At which strain along [1-100] under uniaxial stress does the volume per atom of SiC (wurtzite) reach 10.29 Å³, within 0.01 Å³? Calculations with PET-MAD-S 1.6 in UPET answer this. Only the values -1.2, 0, +1.2 and +2.4 % can be sampled in the calculations.

The first run, at 0 %, gives 10.37 Å³.

The last value was too high. It is known that stretching a crystal usually gives it more volume. This points to −1.2 % as the next setting. The run gave 10.29 Å³.

This result lies close enough to the target of 10.29 Å³. The search stops after two runs.